Screening crystals of space group R-3m that contain iridium for a target density

We search 9 crystals of space group R-3m that contain iridium for one with a density of 19.2 g/cm³ (to within 0.4 g/cm³), calculating candidates one by one with r2SCAN in VASP 6.6.1.

Each candidate's mean atomic mass is already available, as shown below.

```
candidate	mean atomic mass (u)
CdIr4	176.3
Ti2Co3Ir3	106.1
IrRu	146.6
Sc4Zn2CuIr	70.8
Be2AlGaIr4	110.5
IrPb	199.7
CuIr	127.9
RbIrS2	85.5
AlCu6Ir	75.1
```

For crystals of space group R-3m that contain iridium, earlier results suggest that the density is mostly higher where the mean atomic mass is higher, and the search follows this trend.

Be2AlGaIr4 comes first, and its density is 14.8 g/cm³. The result is below the target. Next is IrRu, with a higher mean atomic mass of 146.6 u, giving 17.5 g/cm³. Drawing a straight line through the latest two results gives a mean atomic mass of about 169.3 u. We calculate CdIr4 (176.3 u) and obtain 19.4 g/cm³. With this result the crystal meets the target of 19.2 g/cm³, and we stop after three runs.